At which shear strain between [100] and [010] does the band gap of ScAlGa2N4 (Pm) reach 4.983 eV, within 0.009 eV? r2SCAN0 calculations in VASP are used to find out. The calculations start from structures that had already been relaxed with r2SCAN. No settings other than 0, +2.25, +4.5 and +6.75 % can be run.

We start at 0 % and obtain 5.017 eV.

Since the first run, at the extreme setting, came out too high, the search can only move in one direction. +2.25 % comes next and gives 4.983 eV. This is within the tolerance, so the search ends after two runs.